This section searches 10 crystals that contain caesium for a volume per atom of 30.778 Å³ within 0.900 Å³, calculating one candidate after another with PBEsol in the unnamed plane-wave code.

Values of mean atomic mass, already known for all candidates, are as follows.

| candidate | mean atomic mass (u) |
|---|---|
| Cs4P2S5 (Cm) | 69 |
| Cs2InPBr6 (P4/mmm) | 89 |
| CsBe2BO3F2 (R32) | 28 |
| CsO (Immm) | 74 |
| Cs2PdC2 (P-3m1) | 79 |
| Cs2YInBr6 (Fm-3m) | 95 |
| CsSnBr3 (Pnma) | 98 |
| Cs2InCuO2 (C2/m) | 79 |
| CsRbK2Nb4O12 (I4/mmm) | 43 |
| CsNaSe (P4/nmm) | 78 |

The choice is guided by earlier results for crystals that contain caesium, in which a higher mean atomic mass was mostly accompanied by a larger volume per atom.

Starting with Cs2InPBr6, the calculated volume per atom is 32.754 Å³. Too high. Next: Cs2InCuO2, with a lower mean atomic mass (79 u). Result: 30.266 Å³. The tolerance is met, and this crystal is the one looked for. The search took two runs.